## Search over share of In replaced by Al for the longitudinal speed of sound of InAs (zinc blende)

At which share of In replaced by Al does the longitudinal speed of sound of InAs (zinc blende) reach 4.7 km/s, within 0.1 km/s? Calculations with PBEsol in Quantum ESPRESSO answer this. Runs are available only at 0, 25, 50, 75 and 100 %.

At 100 %, the first result is 5.8 km/s.
With the extreme setting, the first result was too high. The search therefore continued on the one remaining side with 75 %, which gave 5.2 km/s.
By a straight line through the two latest values, the target lies at about 54 %. At 50 %, the nearest setting, the result is 4.7 km/s.
The target of 4.7 km/s is met within the tolerance, and the search is complete.